### Finding the pressure that gives InP (wurtzite) a target band gap

Target: a band gap of 0.76 eV for InP (wurtzite), within 0.01 eV. I vary the pressure and calculate with PBEsol, using GPAW 26.7.0. Runs are possible at 0, 0.5, 1 and 1.5 GPa only.

I start at 0 GPa. It gives 0.65 eV. Since the first run sat at an extreme setting and gave too low a value, only one direction is left to search. The next run used 1 GPa. It gave 0.73 eV. A straight line through the last two runs reaches the target at about 1.38 GPa. The nearest setting available is 1.5 GPa, which gives 0.76 eV. This result is within the tolerance, so no further runs are needed.

Below are all runs, in the order in which I ran them.

```json
[
  {"pressure (GPa)": 0, "band gap (eV)": 0.65},
  {"pressure (GPa)": 1, "band gap (eV)": 0.73},
  {"pressure (GPa)": 1.5, "band gap (eV)": 0.76}
]
```